At which pressure does the lattice parameter a of KLaHfTiO6 (F-43m) come to 7.9616 Å, within 0.0050 Å? We determine this with r2SCAN in GPAW. Calculations are possible at 0, 2, 4, 6 and 8 GPa and at no intermediate or further settings.

We start at 0 GPa and obtain 8.0148 Å. The value so far is too high. Since pressure usually shortens the lattice parameters, the next run moves to 4 GPa, which gives 7.9610 Å. With this value inside the tolerance, no further run is needed. By interpolation, we estimate that exactly 7.9616 Å lies at about 3.96 GPa.